## Dependence of the maximum zone-centre phonon frequency without LO shift of MgPbSeS (P-6m2) on biaxial strain in the (0001) plane

Calculations with PBEsol in VASP 6.6.1 are used to locate the biaxial strain in the (0001) plane at which the maximum zone-centre phonon frequency without LO shift of MgPbSeS (P-6m2) equals 342.9 cm⁻¹ to within 0.5 cm⁻¹. Runs are available only at -0.8, 0, +0.8 and +1.6 %.

Run 1 at 0 %: 346.6 cm⁻¹.

The value exceeds the target. With a single point the direction is unknown, so the next run is at +1.6 %, giving 341.2 cm⁻¹.

A linear estimate from the last two runs puts the target near +1.10 %. The closest setting available is +0.8 %, and it yields 343.9 cm⁻¹.

Neither +0.8 % nor +1.6 % gives a result within the tolerance, although the target of 342.9 cm⁻¹ falls between them. These are neighbouring settings, so no other choice remains. The closest result is 343.9 cm⁻¹, for +0.8 %, and a straight line between the two points reaches the target at about +1.10 %.